### Finding the biaxial strain in the (001) plane at which InCu7O4 (C2/m) reaches a given minimum direct gap

In this exercise, the biaxial strain in the (001) plane is varied until the minimum direct gap of InCu7O4 (C2/m) equals 0.33 eV within 0.02 eV. The values are calculated with revTPSS using VASP. All structures entered the calculations in the form obtained from an earlier relaxation with r2SCAN. Calculations are available only at the following settings: -3, -2, -1 and 0 %.

We begin at 0 %, which yields 0.53 eV.

The first run was made at the extreme setting, and the value obtained is too high. Only settings on one side remain, so -2 % is taken next. It gives 0.32 eV.

This lies within the tolerance of the target, and the search ends here after two runs.